Suppose we need the density of states near the Fermi level of InBSbAs (Pmm2) to be 0.345 states/eV per atom, within 0.004 states/eV per atom. We find the pressure that achieves this by calculating with PBEsol in VASP at one setting after another. Runs were not possible at arbitrary settings. We could use 0, 1.5, 3 and 4.5 GPa and no others.

The first run, at 0 GPa, gives 0.408 states/eV per atom. We started at the edge of the range of settings. That result was too high, which left only the settings on one side as candidates. Of these, 3 GPa came next, with a result of 0.345 states/eV per atom. This result meets the target within the tolerance, so we stopped the search at this point.